The volume per atom of AlGaInN3 (P3m1) should reach 12.56 Å³, within 0.03 Å³. The biaxial strain in the (0001) plane needed for this is found from PBE calculations in VASP 6.6.1. Calculations are available only at the following settings: -2.25, -1.5, -0.75 and 0 %.

The run at 0 % comes first and gives 12.76 Å³.

The value so far is too high. Since stretching a crystal usually gives it more volume, the next run uses -1.5 %, which gives 12.47 Å³.

By a linear estimate, the target lies at about -1.03 %. The next run uses the nearest available setting, -0.75 %, and gives 12.62 Å³.

The target of 12.56 Å³ falls between the results for -1.5 % and -0.75 %, which are neighbours among the available settings. Neither result is within the tolerance, so the search ends without a match. The nearest value, 12.62 Å³, comes from -0.75 %, and linear interpolation places the target at about -1.05 %.